The question addressed here is at which strain along [010] under uniaxial stress the uniaxial stress of GaIn3Te3Se (Cm) equals 0.672 GPa to within 0.070 GPa. Calculations with r2SCAN in VASP 6.6.1 are used to answer it. The available runs are restricted to the settings -1.5, -0.75, +0.75 and +1.5 %.

The search starts at -1.5 %, where the result is -0.763 GPa.

It is known that more stretching needs more tensile stress. With the present value too low, the appropriate next setting is +0.75 %, and it gives 0.340 GPa.

The last two results, joined by a straight line, reach the target at roughly +1.43 %. At +1.5 %, the nearest available setting, the result is 0.665 GPa.

The result agrees with the target of 0.672 GPa within the tolerance, so no further run is needed.

Listed in chronological order, the runs were as follows.

| strain (%) | uniaxial stress (GPa) |
|---|---|
| -1.5 | -0.763 |
| 0.75 | 0.340 |
| 1.5 | 0.665 |